At which share of Sn replaced by Zr does SnO2 (C2/m) have a density of 5.031 g/cm³? A deviation of up to 0.060 g/cm³ is accepted. The search uses r2SCAN calculations run in the unnamed code. Runs are possible only at the following settings: 0, 25, 50, 75 and 100 %.

The first setting is 50 %. It yields 5.231 g/cm³. The value is too high. A single run cannot show the direction. So a second run is made at 0 %, giving 5.950 g/cm³. A straight line through the last two runs reaches the target at about 64 %. The nearest available setting is 75 %. It gives 4.908 g/cm³. The settings 50 % and 75 % are neighbours in the range. The target of 5.031 g/cm³ lies between their results. Neither result is within the tolerance. The closer one is 75 %, with 4.908 g/cm³. A straight line between the two results reaches the target at about 65 %.

The table below lists all runs described above, in the order in which they were made.

<table>
<tr><th>share replaced (%)</th><th>density (g/cm³)</th></tr>
<tr><td>50</td><td>5.231</td></tr>
<tr><td>0</td><td>5.950</td></tr>
<tr><td>75</td><td>4.908</td></tr>
</table>